The objective is a maximum zone-centre phonon frequency without LO shift of 492 cm⁻¹ for TiN (rock salt), to within 1 cm⁻¹, by adjusting the pressure. Each run is an MEAM calculation in LAMMPS 22 Jul 2025. Calculations are available only at the following settings: 0, 3, 6, 9 and 12 GPa.

A first calculation at 6 GPa yields 485 cm⁻¹.
This is below the target. As a single run does not show in which direction to move, a second run is made at 0 GPa. It gives 473 cm⁻¹.
The linear estimate based on the last two runs is approximately 9.5 GPa. The closest setting that can be used is 9 GPa, and it yields 490 cm⁻¹.
The direction was correct but the step too short. Continuing to 12 GPa gives 495 cm⁻¹.
Although the results for 9 GPa and 12 GPa enclose the target of 492 cm⁻¹, neither lies within the tolerance, and no setting between them is available. The closest result is 490 cm⁻¹, obtained with 9 GPa. A linear estimate puts the required setting at about 10.2 GPa.